Calculations with PW91 in SIESTA, made one candidate at a time, are used to find which of 13 crystals that contain germanium reaches a minimum direct gap of 3.5 eV, within 0.1 eV. The table that follows sets out the mean nearest-neighbour distance for each candidate, taken from earlier calculations.

| candidate | structure | mean nearest-neighbour distance (Å) |
|---|---|---|
| Ba4GeTe4Se | R3m | 3.34 |
| TiGe | zinc blende | 2.54 |
| Si2Ge | P3m1 | 2.41 |
| Mg2Ge | antifluorite | 2.79 |
| Ti2Pt2SiGe | P-4m2 | 2.57 |
| GeO2 | P6_3/mmc | 1.75 |
| Hf3GeO8 | Pmmm | 2.04 |
| SiGeO4 | P-6m2 | 1.66 |
| CsGeCl3 | cubic perovskite | 2.89 |
| SiGe | Cm | 2.42 |
| GeSe4C | Cc | 2.15 |
| Ti3GeO8 | Pmmm | 1.95 |
| Si5GeN8 | I-4 | 1.77 |

Previous results for crystals that contain germanium suggest a useful rule: where the mean nearest-neighbour distance is larger, the minimum direct gap is mostly smaller. The search makes use of this.

For Mg2Ge, the first crystal calculated, the minimum direct gap is 1.0 eV. To bring the value up, the next choice has a smaller mean nearest-neighbour distance: SiGeO4, at 1.66 Å, giving 3.5 eV. This crystal is the one the search set out to find.